At which share of Se replaced by S does TiPtTeSe3 (single layer) have a lattice parameter b of 6.1012 Å? Tolerance 0.0060 Å. Runs use PET-MAD-S 1.6 in UPET 0.3.1. The available settings are 0, 33.3, 66.7 and 100 %. Nothing in between can be run.

First calculation at 33.3 % gives 6.1133 Å. Value too high so far. Direction unknown, so tried 66.7 %. Got 6.0849 Å. There is no setting that works. 33.3 % gives a result on one side of 6.1012 Å, 66.7 % on the other. Both are outside the tolerance. We keep 33.3 %, with 6.1133 Å, as the closest. Between the two, a straight line reaches the target at about 48 %.